Searching crystals of three elements for a wanted bulk modulus

Problem: which of 11 crystals of three elements has a bulk modulus of 24.41 GPa, to within 6.00 GPa? We calculate the bulk modulus with PET-OMat-S in UPET, one candidate at a time. From earlier calculations we have the following values of volume per atom for the candidates.

| candidate | structure | volume per atom (Å³) |
|---|---|---|
| PdPtTe2 | P-3m1 | 22.19 |
| HoRu2Sn2 | I4/mmm | 21.59 |
| Si21GeSn2 | Cm | 21.63 |
| Co2RhIr | Pmm2 | 12.58 |
| TlGeI3 | cubic perovskite | 41.56 |
| NbMo3N4 | P-6m2 | 10.30 |
| Mn6CuPt5 | Pmmm | 14.77 |
| Ti2ZnSi | Pmmm | 14.97 |
| In5As3P2 | R3m | 28.35 |
| Cu6AsP3 | R-3m | 15.99 |
| Na8SeS3 | Pm-3m | 24.39 |

In earlier work on crystals of three elements, crystals with a larger volume per atom mostly had a lower bulk modulus. We rely on this trend, within crystals of three elements, to pick the next candidate.

1. The first calculation, for In5As3P2, gives 51.59 GPa.
2. The value exceeds the target, so TlGeI3, with a larger volume per atom of 41.56 Å³, comes next and gives 21.35 GPa.

The search ends here, since this is the crystal we wanted.